Goal: find, among 8 films with (110) faces, a crystal whose ionisation energy is 5.346 eV give or take 0.060 eV. Method: LDA, code: SIESTA, one crystal per run. Earlier calculations give the mean nearest-neighbour distance for each candidate, as listed below.

```json
[
  {"candidate": "Mg3Zn2O5(110)", "crystal structure": "–", "film": "7 Å, Zn at the surface", "mean nearest-neighbour distance (Å)": 2.04},
  {"candidate": "InSb(110)", "crystal structure": "zinc blende", "film": "13.7 Å", "mean nearest-neighbour distance (Å)": 2.80},
  {"candidate": "CsK2I3(110)", "crystal structure": "–", "film": "10 Å, K at the surface", "mean nearest-neighbour distance (Å)": 3.61},
  {"candidate": "Cd2TeS(110)", "crystal structure": "–", "film": "9 Å, S at the surface", "mean nearest-neighbour distance (Å)": 2.57},
  {"candidate": "SrTe(110)", "crystal structure": "–", "film": "9 Å, Sr at the surface", "mean nearest-neighbour distance (Å)": 3.18},
  {"candidate": "AgBr(110)", "crystal structure": "–", "film": "14 Å, Ag at the surface", "mean nearest-neighbour distance (Å)": 2.74},
  {"candidate": "ScInN2(110)", "crystal structure": "P4/mmm", "film": "11.5 Å", "mean nearest-neighbour distance (Å)": 2.22},
  {"candidate": "SnO2(110)", "crystal structure": "rutile", "film": "10.1 Å", "mean nearest-neighbour distance (Å)": 2.03}
]
```

A useful guide for films with (110) faces: in earlier results, a larger mean nearest-neighbour distance mostly came with a lower ionisation energy. We choose candidates with this in mind.

1. We begin with SrTe(110) and obtain 4.233 eV.
2. Since we fell short, we look for a smaller mean nearest-neighbour distance. Cd2TeS(110), at 2.57 Å, gives 5.658 eV.
3. From the two latest results, a straight line gives a mean nearest-neighbour distance of roughly 2.70 Å. Among those left, AgBr(110) is nearest with 2.74 Å, and its result is 5.265 eV.

Closing this search with no result. The mean nearest-neighbour distance we need lies between 2.57 Å and 2.74 Å, judging from the results and from the rule we used to choose candidates. There is no candidate left untried in that range. Our best result was 5.265 eV, obtained for AgBr(110).